Among 9 crystals of space group P4/nmm that contain carbon, we look for one whose Young's modulus equals 455.12 GPa to within 6.00 GPa. The Young's modulus is calculated with MACE-MPA-0 in MACE 0.3.16, one candidate after another.

From earlier calculations we already know the formation energy of each candidate, as listed in the following table.

| candidate | formation energy (eV/atom) |
|---|---|
| HfTaC2 | −0.864 |
| NbVC | −0.436 |
| ZrNbCN | −1.167 |
| HfTiC2 | −0.894 |
| TaNbC2 | −0.595 |
| TiVC | −0.610 |
| NbWC | −0.319 |
| ZrNbC2 | −0.723 |
| NbMoC | −0.408 |

Within crystals of space group P4/nmm that contain carbon, earlier results show that a lower Young's modulus is mostly found together with a higher formation energy, and we let this guide the choice. Beginning with TiVC, we find a Young's modulus of 350.82 GPa. Since the value is too low, the search turns to a lower formation energy, choosing HfTiC2 (−0.894 eV/atom). It gives 452.59 GPa. This crystal thus meets the target of 455.12 GPa within the tolerance, and the search is complete after two runs.